Search over strain along [001] under uniaxial stress for Pt2SiGe (Pmc2_1). Target density: 13.16 g/cm³ ± 0.01 g/cm³. Method PBEsol, program VASP. Only -1.2, 0, +1.2 and +2.4 % are open for calculation.

The starting run, at 0 %, yields 13.11 g/cm³.

As stretching a crystal usually lowers its density, a value that is too low calls for a step toward -1.2 %. That run gives 13.16 g/cm³.

This is within tolerance of the target, so the search ends.